Search among crystals that contain tungsten for a wanted maximum zone-centre phonon frequency without LO shift

The aim is to identify, among 8 crystals that contain tungsten, one with a maximum zone-centre phonon frequency without LO shift of 727.20 cm⁻¹ (within 20.00 cm⁻¹), calculating candidates one after another with r2SCAN+D3(BJ) in the unnamed code. Each candidate's bulk modulus has been obtained in earlier calculations. The values are summarised in the following table.

```
candidate          bulk modulus (GPa)
W4TeS7 (P3m1)                   60.12
WSe2 (P6_3/mmc)                 53.49
WMoO4 (Cm)                     111.46
LiWO3 (R-3c)                   166.38
WMoTe2Se2 (P-6m2)               46.89
WMoSe2S2 (P-6m2)                56.87
WTeSe (P-6m2)                   47.54
WMoSe3S (Pmn2_1)                54.12
```

Since, for crystals that contain tungsten, a higher bulk modulus has mostly been found together with a higher maximum zone-centre phonon frequency without LO shift, this trend served as a guide for the choice.

The first candidate is WMoTe2Se2, with a calculated maximum zone-centre phonon frequency without LO shift of 342.07 cm⁻¹. Since the value falls short, a candidate with a higher bulk modulus comes next. That is WMoO4 (111.46 GPa), which gives 737.50 cm⁻¹. This matches 727.20 cm⁻¹ within the tolerance, and the search ends with this crystal.